At which biaxial strain in the (001) plane does the density of BaZrO3 (cubic perovskite) come to 5.92 g/cm³, within 0.02 g/cm³? This is found out here by a series of calculations with rigid-ion Morse, carried out in LAMMPS. For this question, the settings at which runs can be carried out are 0, +1.5, +3 and +4.5 %, and no others.

The search is started at 0 %, where 6.21 g/cm³ is obtained.

A value that is too high has been obtained. As stretching a crystal usually lowers its density, the next run is made at +1.5 %. This run yields 6.07 g/cm³.

From the last two runs, a straight line gives about +3.1 % for the target. The closest available setting, +3 %, is chosen, and 5.93 g/cm³ is found.

The result is close enough to the target, 5.92 g/cm³, and no further runs are needed. In total, three runs were made.